### Screening crystals of space group P2/m by their formation energy

The task is to find, among 12 crystals of space group P2/m, one with a formation energy of −0.94 eV/atom (within 0.09 eV/atom). Candidates are calculated one by one using LDA in SIESTA. Here is the mean nearest-neighbour distance of each candidate, from earlier calculations.

```
candidate   mean nearest-neighbour distance (Å)
TaNb3O8                                    1.99
Al6NiCu4Ru                                 2.46
WMo3O8                                     1.95
ZrTiSn2Se8                                 2.63
MgCdSn2Se4                                 2.83
VW2MoSi8                                   2.55
Al2GaInN4                                  2.07
HfPtTe4                                    2.75
ZrNbC                                      2.18
NbCrTe4                                    2.69
HfPtSe2S2                                  2.47
CuWSe4                                     2.46
```

In earlier results for crystals of space group P2/m, the formation energy was mostly higher where the mean nearest-neighbour distance was larger. This helps decide which candidate to try.

The search opens with HfPtTe4, whose formation energy is −0.45 eV/atom.

The result is too high. We move to VW2MoSi8, whose mean nearest-neighbour distance is smaller at 2.55 Å, and get −0.50 eV/atom.

The last result sits above the target. Next comes Al6NiCu4Ru, with its smaller mean nearest-neighbour distance of 2.46 Å, and it gives −0.26 eV/atom.

Al6NiCu4Ru went the wrong way, which shows that the mean nearest-neighbour distance alone does not settle it. Since the result is too high, we turn to Al2GaInN4, which has a smaller mean nearest-neighbour distance (2.07 Å). It gives −1.00 eV/atom.

This is the one. No further candidates are needed.